### Matching a desired density of states near the Fermi level across crystals of space group P4/mmm that contain nickel

Among 10 crystals of space group P4/mmm that contain nickel, we searched for one with a density of states near the Fermi level of 0.577 states/eV per atom, within 0.020 states/eV per atom, calculating one candidate at a time with the unnamed code at the r2SCAN level. The crystal structures used in these calculations had previously been relaxed at the PBE level. For every candidate, the mean atomic mass was available beforehand and is given below.

```
candidate  mean atomic mass (u)
NiMo                         77
MnCoNi6                      58
CoNi6Pt                      76
Co2NiRu3                     80
FeNi6Pt                      75
Fe2NiRu                      68
NiPt                        127
MnAl2Ni                      42
FeNi                         57
MnNi3                        58
```

In earlier results for crystals of space group P4/mmm that contain nickel, crystals with a higher mean atomic mass mostly had a higher density of states near the Fermi level as well, which guides the selection here. Calculated first, MnCoNi6 has a density of states near the Fermi level of 0.872 states/eV per atom. The value lies above the target, and the next candidate, MnAl2Ni, has a lower mean atomic mass of 42 u. It yields 0.476 states/eV per atom. Being too low, this led us to a candidate with a higher mean atomic mass, namely FeNi (57 u), for which the calculation gives 0.622 states/eV per atom. The search therefore concludes without finding a suitable crystal. According to the guiding rule and the values obtained so far, the mean atomic mass of the wanted crystal should lie between 42 u and 57 u, but every untried candidate lies outside this window. The nearest value, 0.622 states/eV per atom, was found for FeNi.